The aim here is a density of 4.41 g/cm³ for GeO2 (P3_121), accurate to 0.01 g/cm³, and the setting to vary is the biaxial strain in the (0001) plane. All runs use PET-MAD-S 1.6+D3(BJ) in UPET. The calculations are limited to a fixed set of settings, namely -1.2, 0, +1.2 and +2.4 %, and no values in between are available.

A first run at 0 % yields 4.32 g/cm³.

The value so far is too low. Since stretching a crystal usually lowers its density, the next setting should lie on the side this indicates, and so we take −1.2 %, which gives 4.41 g/cm³. That lies within the tolerance of the target, so the search ends here.